## Screening crystals that contain selenium for a prescribed formation energy

We search 13 crystals that contain selenium for a formation energy of -1.0667 eV/atom within 0.0500 eV/atom. The formation energy of each candidate is calculated separately with SCAN in VASP 6.6.1.

The mean atomic mass is available for all candidates and appears in the following table.

| candidate | structure | mean atomic mass (u) |
|---|---|---|
| LuScAl2Se6 | P2_1/c | 74.77 |
| Pb3Te2Se | C2/m | 159.30 |
| MgSe | NiAs type | 51.64 |
| Hg4Se3S | P3m1 | 133.92 |
| SnSe2 | Fd-3m | 92.22 |
| MgPb3Se4 | Pm-3m | 120.22 |
| Ge2SeSO6 | Pm | 35.23 |
| MgSe | rock salt | 51.64 |
| YSe | zinc blende | 83.94 |
| NbAg3Se4 | P-43m | 91.55 |
| Ge2Sn2Se3S | R-3m | 81.46 |
| Ge3Te2Se | C2/m | 92.01 |
| Ag3AsSe3 | R3c | 90.78 |

Earlier results for crystals that contain selenium show that those with a higher mean atomic mass mostly have a higher formation energy. This guides the choice among the candidates. For Hg4Se3S, the first candidate, the formation energy is -0.1746 eV/atom. Since the value is too high, Ge2Sn2Se3S is taken next for its lower mean atomic mass of 81.46 u. The result is -0.2594 eV/atom. The value lies above the target. The next choice is Ge2SeSO6, with a lower mean atomic mass of 35.23 u. It gives -1.0845 eV/atom. This crystal meets the target within the tolerance. The search is complete.